## Tuning the density of CuAg4PdSn2 (Pm) by biaxial strain in the (001) plane

We ask at which biaxial strain in the (001) plane the density of CuAg4PdSn2 (Pm) reaches 9.55 g/cm³, within 0.01 g/cm³, and answer with PET-OMat-S calculations in UPET 0.3.1. Runs are available at -0.75, 0, +0.75 and +1.5 % and at no other setting.

The search begins at 0 %, which gives 9.66 g/cm³. The value so far is too high. Since stretching a crystal usually lowers its density, the search moves to +0.75 %, which gives 9.61 g/cm³. The last two runs define a straight line that hits the target at about +1.65 %. We calculate at the nearest available setting, +1.5 %, which gives 9.55 g/cm³. That meets the target of 9.55 g/cm³ within the tolerance, and the search stops after three runs.